### A search of films with (111) faces for a chosen maximum atomic spin moment

Calculations with PBE in FLEUR MaX-R8.1 are used, one candidate at a time, to find which of 13 films with (111) faces reaches a maximum atomic spin moment of 1.8 μB, allowing 0.1 μB. The crystal structures used here had been relaxed beforehand with PBEsol.

Values of the density of states near the Fermi level from earlier calculations are available for all candidates and are shown below.

```
candidate	crystal structure	film	DOS within 0.2 eV of the Fermi level (states/eV per atom)
MnNi3(111)	Cu3Au type	4.0 Å	1.147
Co(111)	fcc	12.0 Å	0.913
CuRu3(111)	Cu3Au type	6.5 Å	1.575
Fe3Pt3Ge2(111)	–	8 Å, Pt at the surface	0.648
Ni6CuPt(111)	–	8 Å, Pt at the surface	1.506
Fe2Co3Si4(111)	–	9 Å, Fe at the surface	0.365
Ni2Au3(111)	–	12 Å, Ni at the surface	1.429
TiCo3(111)	Cu3Au type	6.1 Å	1.086
Fe3Os3Ge2(111)	–	8 Å, Os at the surface	1.142
GdPt3(111)	Cu3Au type	11.8 Å	0.871
Fe2Co3Ni3(111)	–	8 Å, Co at the surface	0.964
Co3Mo(111)	Cu3Au type	8.2 Å	1.153
Co2Ni3(111)	–	10 Å, Co at the surface	1.266
```

Among films with (111) faces, a higher density of states near the Fermi level has generally gone together with a smaller maximum atomic spin moment in earlier results, which helps to decide which candidate to try. The calculation for Ni6CuPt(111), the first candidate, yields a maximum atomic spin moment of 0.6 μB. To bring the result up, a crystal with a lower density of states near the Fermi level is needed, and Co2Ni3(111), with a density of states near the Fermi level of 1.266 states/eV per atom, gives 1.8 μB. The value is close enough to the target of 1.8 μB, so the search ends with this crystal.